The target is an electron affinity of 4.349 eV, within 0.090 eV, among 14 films that contain carbon. The electron affinity is obtained for one candidate at a time from PBEsol calculations in GPAW 26.7.0.

The table below gives, for each candidate, the band gap from earlier calculations.

| candidate | crystal structure | film | band gap (eV) |
|---|---|---|---|
| SiC(11-20) | wurtzite | 7.7 Å, H-capped | 2.9 |
| KCSN(010) | Pbcm | 6.6 Å | 4.3 |
| Si4GeC(010) | Cm | 3.6 Å | 0.8 |
| SnGeSiC(11-20) | P3m1 | 7.4 Å | 0.3 |
| Al2CS(11-20) | R3m | 5.2 Å | 0.0 |
| Si2CSO(010) | Cc | 6.2 Å | 3.6 |
| SnC(10-10) | wurtzite | 9.2 Å, H-capped | 1.9 |
| Ba2Li2CS(11-20) | P-6m2 | 6.2 Å | 0.3 |
| HfSiC2(11-20) | R3m | 8.2 Å | 0.7 |
| Si3Ge4C(11-20) | P3m1 | 3.7 Å | 0.6 |
| GeSn3C2(11-20) | P3m1 | 3.8 Å | 0.6 |
| SiC2(11-20) | P-3m1 | 4.4 Å | 0.2 |
| Si2PbC3(11-20) | P3m1 | 9.9 Å | 0.5 |
| VAlC2(11-20) | R3m | 9.8 Å | 0.8 |

Within films that contain carbon, earlier results show a smaller electron affinity mostly accompanying a larger band gap, which guides the selection. The search begins with GeSn3C2(11-20), which gives 4.196 eV. With the value too low, SnGeSiC(11-20) is chosen next for its smaller band gap of 0.3 eV. Its result is 4.339 eV. This crystal is the one looked for, and no further candidates need to be examined.